A search for electron affinity among films that contain zinc

This search uses PBE in GPAW to calculate the electron affinity of 15 films that contain zinc, one at a time, until one comes to 4.266 eV within 0.090 eV.

Each candidate's band gap is available from earlier work, summarised here:

```
candidate	crystal structure	film	band gap (eV)
MgZnTe2(11-20)	P3m1	4.5 Å	2.76
Zn3Se2S(10-10)	P6_3mc	10.3 Å	1.72
SrZn2As2(11-20)	P-3m1	8.5 Å	0.78
MgZnF4(010)	Cmmm	13.5 Å	3.94
ZnGeN2(010)	Pna2_1	16.2 Å	1.55
ZnGeAsP(11-20)	R3m	8.0 Å	0.27
ZnSn2O5(001)	Cmcm	15.6 Å	0.71
ZnSnO3(0001)	R-3	19.1 Å	1.60
Zn3CdHg2Se6(010)	Cm	12.7 Å	0.93
Zn3Be3Se2S4(010)	Cm	16.8 Å	2.73
Zn3Te2S(10-10)	–	11 Å, S at the surface	1.25
ZnS(11-20)	P6_3mc	9.6 Å	2.47
ZnCdSeS(11-20)	R3m	8.2 Å	1.70
Zn2SeS(010)	Pmc2_1	13.7 Å	1.66
Zn2CdO3(11-20)	P3m1	8.4 Å	0.88
```

Previous results for films that contain zinc point to a simple pattern. Where the band gap is larger, the electron affinity is mostly smaller, and the search follows that. Candidate one is MgZnTe2(11-20), and it gives 3.050 eV. Too low, so the next pick has a smaller band gap. That is Zn3Te2S(10-10), at 1.25 eV, and it comes out at 4.234 eV. This is the crystal we were looking for, found after two runs.